# The density of crystals that contain nickel and a search for a target value

This search covers 9 crystals that contain nickel. The target density is 9.48 g/cm³, with a tolerance of 0.20 g/cm³. One candidate at a time is calculated with PBE, using VASP 6.6.1. We know the mean atomic mass of each candidate in advance. The table shows these values.

| candidate | structure | mean atomic mass (u) |
|---|---|---|
| Al3Ga2Ni5 | P4/mmm | 51.39 |
| Ni6Si5Ge | Pmm2 | 47.10 |
| AlIn3Ni2Cu2 | I4mm | 76.99 |
| GaCd2Ni3 | P4/mmm | 78.44 |
| FeCoNiPd | P31m | 69.97 |
| VNi2Si | Pmm2 | 49.10 |
| FeCoNiPb | F-43m | 95.17 |
| FeCoNi2 | P-3m1 | 58.04 |
| Fe5NiPt2 | Cmmm | 91.01 |

Among crystals that contain nickel, a higher mean atomic mass mostly goes with a higher density. Earlier results show this. We use it to choose the next candidate.

First, VNi2Si is calculated. Its density is 6.99 g/cm³.

Since the result is too low, the next candidate has a higher mean atomic mass. It is FeCoNiPd, whose mean atomic mass is 69.97 u. The calculation gives 9.36 g/cm³.

The value meets the target of 9.48 g/cm³. The search ends with this crystal.